Tuning the minimum direct gap of YScAl2O6 (P-3m1) by adjusting the biaxial strain in the (10-10) plane

The target is a minimum direct gap of 4.178 eV for YScAl2O6 (P-3m1), to within 0.006 eV. Runs with PBE in GPAW 26.7.0 at different values of the biaxial strain in the (10-10) plane are used to locate it. We were able to run the calculations at -0.5, 0, +0.5 and +1 %, and at no other settings.

At 0 %, the starting point, the result is 4.143 eV. The first value is too low. A run at -0.5 % is needed to establish the direction, and it gives 4.179 eV. Since this matches the target of 4.178 eV within the tolerance, no further runs are needed.